Searching crystals that contain arsenic for a target band gap

Among 10 crystals that contain arsenic, which one has a band gap of 0.34 eV, to within 0.07 eV? Each candidate is calculated in turn with r2SCAN, using GPAW 26.7.0. The crystal structures had been relaxed with PBE before these calculations were carried out. We already know the mean atomic mass of all the candidates. The values are listed below.

| candidate | structure | mean atomic mass (u) |
|---|---|---|
| Ga3As2N | P3m1 | 62 |
| GaCuAsF | I2_12_12_1 | 57 |
| Ge5As3 | P4/mmm | 73 |
| Ga2BAs3 | Imm2 | 63 |
| Al2Ga2AsP3 | Cm | 45 |
| LaRu2As2 | I4/mmm | 98 |
| Al3GaAs3P | Cm | 51 |
| Al3SbAs2 | Imm2 | 59 |
| Al2GaAsP2 | Imm2 | 43 |
| ScAsO4 | I-4 | 31 |

Earlier results for crystals that contain arsenic show that those with a higher mean atomic mass mostly have a smaller band gap, and we use this to guide the choice.

For Al3SbAs2, the first candidate, the calculated band gap is 1.43 eV. This is too high, so the next candidate should have a higher mean atomic mass: Ge5As3, with 73 u. It gives 0.00 eV. A linear estimate from the last two results suggests a mean atomic mass of about 70 u. Among those left, Ga2BAs3 is nearest, with 63 u. Its result is 0.72 eV. After three runs, the search stops without a match. Judging by the results so far and the rule that guided the search, the crystal we want should have a mean atomic mass between 63 u and 73 u, but none of the untried candidates falls in that range. The closest result was that of Ge5As3, at 0.00 eV.